HfN (rock salt): setting Drude plasma energy by pressure

This search looks for the pressure at which the Drude plasma energy of HfN (rock salt) comes to 9.523 eV, to within 0.007 eV. PBEsol calculations, run in VASP. We can compute at 0, 1.5, 3 and 6 GPa, and at no setting in between.

The starting run, at 0 GPa, yields 9.385 eV. Starting at an end of the range gave a value that was too low. That leaves settings on one side only. The next run uses 1.5 GPa and gives 9.418 eV. Straight-line estimate: 6.3 GPa. Next run at 6 GPa, the nearest available, returns 9.521 eV. That meets the target of 9.523 eV within tolerance. Search closed after three runs.